The task is to find the pressure at which Si3N4 (I-43d) has a volume per atom of 9.478 Å³, to within 0.010 Å³, using calculations with PBEsol in Quantum ESPRESSO 7.5. The calculations in this exercise can only be run at the following settings: 0, 2, 4, 6 and 8 GPa.

A first run at 2 GPa gives a value of 9.543 Å³. Since the value is too high and pressure lowers the volume per atom, there is no need to test settings on the other side. The next run, at 6 GPa, produces 9.406 Å³. If we draw a straight line through the two most recent results, it meets the target near 3.9 GPa. We therefore run at 4 GPa, the closest setting we can use, and get 9.474 Å³. Since the value now falls within the tolerance, no further runs are needed, and the search finishes after three runs.

For reference, all of these runs are collected in the following table in the order they were made.

| pressure (GPa) | volume per atom (Å³) |
|---|---|
| 2 | 9.543 |
| 6 | 9.406 |
| 4 | 9.474 |